Question: which of 12 crystals that contain tin reaches a band gap of 1.387 eV, within 0.030 eV? I answer it one calculation at a time, with rVV10 in Quantum ESPRESSO 7.5. I start from the mean nearest-neighbour distances calculated earlier for each candidate.

```
candidate           mean nearest-neighbour distance (Å)
ScGeSnSbTe5 (P3m1)                               3.0089
SnO (Pmn2_1)                                     2.1683
GeSnSe2 (Pmc2_1)                                 2.6558
SiSnTe (P4/nmm)                                  2.9639
MgSnS2 (P4/nmm)                                  2.6234
ScSn2SbSe5 (P3m1)                                2.8582
GeSnSeS (Pm)                                     2.6250
LiAg2Sn (Heusler)                                2.9023
ScGeSnSbSe5 (P3m1)                               2.8175
GeSnO4 (Cmmm)                                    1.9585
SnBiSbS4 (R3m)                                   2.8167
Ge2Sn2TeSe2S (Pm)                                2.6894
```

For crystals that contain tin, I know from earlier results that the band gap is mostly smaller when the mean nearest-neighbour distance is larger. I pick candidates accordingly. GeSnSe2 comes first. It gives 0.644 eV. Below target. The next choice is SnO, with a smaller mean nearest-neighbour distance of 2.1683 Å, giving 1.397 eV. This crystal meets the target. Done after two runs.